For Sr2MnFeO6 (Fm-3m), the lattice parameter a is to reach 7.60 Å, within 0.01 Å. The pressure needed for this is found with PBE calculations in Quantum ESPRESSO. Values can be obtained at 0, 2.5, 5 and 7.5 GPa, but not in between.

A first run is made at 0 GPa. The result is 7.71 Å.

The next run uses 2.5 GPa and gives 7.67 Å. This choice follows from the last result, which was too high, and from the fact that pressure usually shortens the lattice parameters.

A straight line through the last two runs reaches the target at about 6.9 GPa. The nearest setting available is 7.5 GPa. It gives 7.60 Å.

This meets the target of 7.60 Å within the tolerance. The search is complete.

The table below lists all runs in the order in which they were made.

\begin{tabular}{lr}
\hline
pressure (GPa) & a (Å) \\
\hline
0 & 7.71 \\
2.5 & 7.67 \\
7.5 & 7.60 \\
\hline
\end{tabular}